# Selecting among crystals that contain molybdenum by minimum direct gap

Among 9 crystals that contain molybdenum, one with a minimum direct gap of 1.020 eV is wanted, to within 0.100 eV. The minimum direct gap is obtained for each candidate in turn with HSE03, using VASP 6.6.1. All crystal structures were relaxed beforehand with PBEsol.

Each candidate is listed below together with its mean atomic mass, which is already known.

```
candidate  structure  mean atomic mass (u)
K3Mo2BrO7   P6_3/mmc                  38.5
K3Mo2ClO7   P6_3/mmc                  35.1
Mg2CrMoO8       Amm2                  27.0
WMoSi4            P2                  65.4
K3Mo2IO7    P6_3/mmc                  42.2
MoSi2         P6_222                  50.7
WMoO6         I4/mmm                  47.0
KMoS2            P-1                  49.8
W2MoSi6         C222                  70.2
```

Among crystals that contain molybdenum, a higher mean atomic mass has mostly gone with a smaller minimum direct gap in earlier results, and the choice of candidates is guided by this.

The first candidate is KMoS2, with a minimum direct gap of 1.292 eV. The result is above the target, which points to a crystal with a higher mean atomic mass. MoSi2, whose mean atomic mass is 50.7 u, gives 0.964 eV. The crystal sought has therefore been found, after two runs.